Which of 10 crystals that contain zinc has a formation energy of -0.773 eV/atom, within 0.080 eV/atom? We calculate the formation energy for one candidate at a time, with r2SCAN in the unnamed plane-wave code.

For each candidate, the volume per atom from earlier calculations is listed below.

| candidate | volume per atom (Å³) |
|---|---|
| Ba3ZnP2O (P4/mmm) | 31.29 |
| ZnSe (NiAs type) | 18.96 |
| ZnCd5O6 (P31m) | 15.42 |
| Zn2SeS (Cm) | 21.11 |
| ZnCd2O3 (Cmc2_1) | 14.58 |
| MgZnO2 (R3m) | 11.82 |
| ZnSnSbP (Cc) | 26.69 |
| Mg2ZnCdO4 (P3m1) | 12.87 |
| ZnSnSb2 (I-42d) | 31.55 |
| ZnBeTeSe (I-4m2) | 22.68 |

The choice is guided by earlier results for crystals that contain zinc: there, a larger volume per atom mostly means a higher formation energy. The first calculation, for ZnCd2O3, gives -1.330 eV/atom. Below target. The next candidate, Zn2SeS, has a larger volume per atom of 21.11 Å³ and gives -0.914 eV/atom. The last two results, joined by a straight line, point to a volume per atom near 23.32 Å³. Among those left, ZnBeTeSe at 22.68 Å³ is closest, and it gives -0.642 eV/atom. The search has ended without a match. The results so far and the search rule put the wanted volume per atom between 21.11 Å³ and 22.68 Å³, but no untried candidate falls in that range. The closest result came from ZnBeTeSe, with -0.642 eV/atom.